For a set of 10 films that contain lead, the task is to find one with an ionisation energy of 4.911 eV, within 0.100 eV. Candidates are calculated one by one with HSE06 in VASP. Before these calculations, the structures were relaxed with a different method, PBE.

For each candidate, the band gap was already available from earlier calculations:

<table>
<tr><th>candidate</th><th>crystal structure</th><th>film</th><th>band gap (eV)</th></tr>
<tr><td>PbF2(111)</td><td>fluorite</td><td>6.9 Å</td><td>5.8</td></tr>
<tr><td>PbTe(001)</td><td>rock salt</td><td>9.8 Å</td><td>1.3</td></tr>
<tr><td>Ge2PbTe3(11-20)</td><td>–</td><td>13 Å, Pb at the surface</td><td>0.9</td></tr>
<tr><td>Pb3TeSeS(11-20)</td><td>P3m1</td><td>4.4 Å</td><td>2.2</td></tr>
<tr><td>PbSnS2(10-10)</td><td>R-3m</td><td>7.3 Å</td><td>1.3</td></tr>
<tr><td>Sn4PbSe5(100)</td><td>I4/mmm</td><td>8.6 Å</td><td>1.3</td></tr>
<tr><td>Pb2SeS(11-20)</td><td>R-3m</td><td>4.3 Å</td><td>2.3</td></tr>
<tr><td>CdPbTe2(10-10)</td><td>R-3m</td><td>7.8 Å</td><td>1.4</td></tr>
<tr><td>PbAs2O6(11-20)</td><td>P-31m</td><td>7.5 Å</td><td>4.4</td></tr>
<tr><td>PbSbBrO2(100)</td><td>I4mm</td><td>5.9 Å</td><td>1.9</td></tr>
</table>

Earlier results for films that contain lead show that those with a larger band gap mostly have a higher ionisation energy. This was used to guide the choice of the next candidate.

Starting with Pb3TeSeS(11-20), the calculated ionisation energy is 5.274 eV.

This is too high, so a crystal with a smaller band gap is next: PbSbBrO2(100), whose band gap is 1.9 eV. It gives 5.869 eV.

The result of PbSbBrO2(100) goes against the rule of thumb and lies further from the target, so the band gap does not explain everything. The search continues. Since the value is too high, the next candidate is Ge2PbTe3(11-20), with a smaller band gap of 0.9 eV. Its result is 4.438 eV.

The result is below the target, so we choose a crystal with a larger band gap, namely CdPbTe2(10-10) (1.4 eV). It gives 5.340 eV.

The result is above the target, so we choose a crystal with a smaller band gap, namely PbTe(001) (1.3 eV). It gives 4.934 eV.

This is within the tolerance, and the search ended after five runs with this crystal.